Runs with Vashishta in LAMMPS 22 Jul 2025 search for the biaxial strain in the (0001) plane that brings the density of SiC (R3m) to 3.21 g/cm³, within 0.01 g/cm³. At -1, -0.5, 0, +0.5 and +1 % a run is possible, and at no other setting.

At -0.5 %, the first result is 3.25 g/cm³. So far the result is too high, and stretching a crystal usually lowers its density. That points to 0 %, which gives 3.23 g/cm³. By a linear estimate, the target lies near +0.50 %. The next run uses the nearest setting, +0.5 %, and returns 3.21 g/cm³. Close enough to 3.21 g/cm³. The search stops after three runs.